## Searching crystals that contain sulfur for a chosen band gap

Here are 9 crystals that contain sulfur. We want one whose band gap comes to 0.6 eV, within 0.1 eV. Candidates are calculated one after another with HSEsol in VASP 6.6.1. A separate method, PBEsol, was used to relax the structures first. The following table lists the known mean atomic mass of each candidate:

| candidate | structure | mean atomic mass (u) |
|---|---|---|
| ScTlSeS | P2_1/m | 90.1 |
| Mg3SeS2 | I-4m2 | 36.0 |
| Cu4Bi3SbS8 | Pm | 78.7 |
| Pb3SeS2 | Immm | 127.4 |
| MnCdSeS | Cm | 69.6 |
| K8SeS3 | Pm-3m | 40.7 |
| HfSnS3 | Pnma | 78.7 |
| SnSO | P2_13 | 55.6 |
| Cd5Se2S3 | R3m | 81.6 |

Past calculations on crystals that contain sulfur point to a trend. A higher mean atomic mass mostly comes with a smaller band gap. This guides the choice of candidates. Starting with K8SeS3, we get 3.2 eV. This is above the target. A candidate with a higher mean atomic mass should help, and Pb3SeS2 has one, at 127.4 u. Its result is 0.6 eV. That makes this crystal the answer. It took two runs to find it.